Here, 11 crystals that contain phosphorus are candidates. One of them should have a volume per atom of 17.321 Å³, within 0.400 Å³. The candidates are calculated one by one with PET-MAD-S 1.6, using UPET. The table below gives the known mean atomic mass of every candidate.

| candidate | mean atomic mass (u) |
|---|---|
| LiAlPF (P6_3mc) | 20.97 |
| Ga2In4Sb3P3 (P3m1) | 88.08 |
| Y2GaBP4 (Pm) | 47.78 |
| AlGaIn2As3P (Cm) | 72.76 |
| GaAlP2 (Cm) | 39.66 |
| Mg2PBr (P3m1) | 39.87 |
| GeP3 (R-3m) | 41.39 |
| In2AsP (P3m1) | 83.88 |
| Y2PCl2F (Pmmm) | 49.78 |
| ZnGeP2 (R3m) | 49.99 |
| Ga2SbP (Ima2) | 73.05 |

Earlier results for crystals that contain phosphorus show that those with a higher mean atomic mass mostly have a larger volume per atom. This is used to guide the choice. The first choice is Ga2SbP, with a result of 24.390 Å³. The value is too high. The next candidate, Mg2PBr, has a lower mean atomic mass (39.87 u). For it, 22.866 Å³ is obtained. Too high a value is found. Next comes LiAlPF, whose mean atomic mass is lower, at 20.97 u. The result is 13.372 Å³. The result is too low. A higher mean atomic mass is therefore sought. GaAlP2 is chosen (39.66 u), and it gives 20.385 Å³. The search ends without a match. From the results so far and the search rule, the wanted crystal should have a mean atomic mass between 20.97 u and 39.66 u. No untried candidate falls in this range. The closest result was obtained for GaAlP2, at 20.385 Å³.